**Matching a target ionisation energy within films with (110) faces**

Which of 13 films with (110) faces reaches an ionisation energy of 7.808 eV within 0.100 eV? We answer this by calculating each candidate in turn with HSE06@PBE in GPAW 26.7.0. The crystal structures stem from an earlier r2SCAN relaxation.

Earlier calculations give the band gap of each candidate, as the table lists.

```
candidate      crystal structure    film  band gap (eV)
Ba2YNbO6(110)              Fm-3m   5.9 Å           3.68
Sr2SeS(110)               P4/mmm  15.5 Å           3.39
K2NaAlF6(110)              Fm-3m   5.7 Å           7.42
AlPO4(110)                C222_1   5.1 Å           7.70
LiCl(110)              rock salt   7.2 Å           6.39
Cs2SiF6(110)               Fm-3m   9.4 Å           8.42
BN(110)              zinc blende   3.8 Å           1.95
Cs2PtBr6(110)              Fm-3m  11.3 Å           2.39
SiO2(110)                 C222_1  13.2 Å           3.71
GaAgSe2(110)               I-42d   8.4 Å           2.37
TlI(110)               CsCl type   8.9 Å           2.31
SnO2(110)                 rutile  13.5 Å           2.43
Si2N2O(110)               Cmc2_1   9.4 Å           5.17
```

Earlier work on films with (110) faces shows the ionisation energy mostly rising together with the band gap, so candidates with a larger band gap are expected to have a higher ionisation energy. For AlPO4(110), the first candidate, we obtain an ionisation energy of 9.773 eV. Too high. The next candidate, Si2N2O(110), has a smaller band gap (5.17 eV) and yields 7.641 eV. Since the value lies below the target, we choose a larger band gap and calculate LiCl(110) (6.39 eV), which gives 7.796 eV. With this result the search finds its crystal and stops after three runs.